Which of 13 crystals of space group Pnma has a formation energy of −0.6199 eV/atom, within 0.1000 eV/atom? Candidates are calculated one by one with PBE in SIESTA 5.4.2. For each candidate, earlier calculations have already given the mean nearest-neighbour distance:

| candidate | mean nearest-neighbour distance (Å) |
|---|---|
| PdGe | 2.54 |
| LiMnPO4 | 1.73 |
| MnAs | 2.47 |
| LiNbO3 | 1.93 |
| CoGe | 2.36 |
| VAs | 2.45 |
| Ca3Au | 3.07 |
| CoSi | 2.29 |
| ScGaO3 | 2.01 |
| VGe2 | 2.59 |
| SrZrO3 | 2.20 |
| Pt2Si | 2.39 |
| VCoSi | 2.34 |

Among crystals of space group Pnma, those with a larger mean nearest-neighbour distance mostly have a higher formation energy, according to earlier results. The choice follows that.

PdGe comes first, with a formation energy of −0.4138 eV/atom.

The last result is above the target, so the search moves to a smaller mean nearest-neighbour distance. MnAs, with 2.47 Å, gives −0.2262 eV/atom.

The result for MnAs moved away from the target, against the rule of thumb. Mean nearest-neighbour distance is not all that counts. To bring the value down, the next candidate has a smaller mean nearest-neighbour distance: CoGe (2.36 Å). It returns −0.1210 eV/atom.

The rule of thumb fails for CoGe, whose result drifted from the target. More than mean nearest-neighbour distance is at work. To bring the value down, the next candidate has a smaller mean nearest-neighbour distance: SrZrO3 (2.20 Å). It returns −3.4224 eV/atom.

The last two points suggest, on a straight line, a mean nearest-neighbour distance of about 2.34 Å. With 2.34 Å, VCoSi is the closest remaining choice, giving −0.5954 eV/atom.

Done in five runs: this crystal is the one that was looked for.